For TaC (rock salt), I searched for the isotropic strain that gives a volume per atom of 11.04 Å³ within 0.02 Å³, using r2SCAN in the unnamed plane-wave code. There are no runs outside -3.44, -1.01, -0.81, -0.52, -0.48, -0.18, 0, +0.57, +0.6, +1.74, +2.12, +2.92, +4.74 and +5.07 %, so intermediate settings cannot be checked.

Starting at 0 % gives 11.11 Å³. The last value is too high, and a stretched lattice has more volume per atom. The next setting is therefore -3.44 %, with a result of 10.00 Å³. Fitting a line through the last two results puts the target near -0.217 %. I ran the nearest setting, -0.18 %: 11.05 Å³. That is close enough to 11.04 Å³ to be within the tolerance, so no further runs are needed.

All runs described above, in the order they were made:

```
strain (%)  volume per atom (Å³)
0                          11.11
-3.44                      10.00
-0.18                      11.05
```